This section looks for a band gap of 2.2 eV, to within 0.1 eV, among 12 crystals of space group Cm that contain sulfur. The band gap of each candidate is computed separately with WC in SIESTA. The following table gives each candidate with its formation energy, taken from earlier calculations.

<table>
<tr><th>candidate</th><th>formation energy (eV/atom)</th></tr>
<tr><td>Hg7Te5SeS</td><td>−0.1820</td></tr>
<tr><td>Zn7Te5SeS</td><td>−0.3869</td></tr>
<tr><td>ZnCd2HgS4</td><td>−0.6748</td></tr>
<tr><td>GaCd2CuS4</td><td>−0.5598</td></tr>
<tr><td>Cd5SeS4</td><td>−0.6351</td></tr>
<tr><td>Mg5SeS4</td><td>−1.4187</td></tr>
<tr><td>Cd7Te5SeS</td><td>−0.3355</td></tr>
<tr><td>Zn5SeS4</td><td>−0.7757</td></tr>
<tr><td>Zn4HgSe2S3</td><td>−0.6154</td></tr>
<tr><td>Ge3TeSeS</td><td>−0.2406</td></tr>
<tr><td>Zn3CdS4</td><td>−0.7626</td></tr>
<tr><td>Mg3CdS4</td><td>−1.2533</td></tr>
</table>

Since earlier results for crystals of space group Cm that contain sulfur mostly pair a higher formation energy with a smaller band gap, the candidates are chosen accordingly.

The first candidate is Zn4HgSe2S3, with a band gap of 0.2 eV. The result falls short of the target. The next candidate therefore has a lower formation energy: Mg3CdS4 (−1.2533 eV/atom), which gives 2.6 eV. The result exceeds the target. The next candidate therefore has a higher formation energy: Zn5SeS4 (−0.7757 eV/atom), which gives 1.9 eV. For the target of 2.2 eV, the computed values and the search rule place the required formation energy between −1.2533 eV/atom and −0.7757 eV/atom. No remaining candidate has formation energy in this range, so the search was stopped after three runs. The nearest value obtained was 1.9 eV, for Zn5SeS4.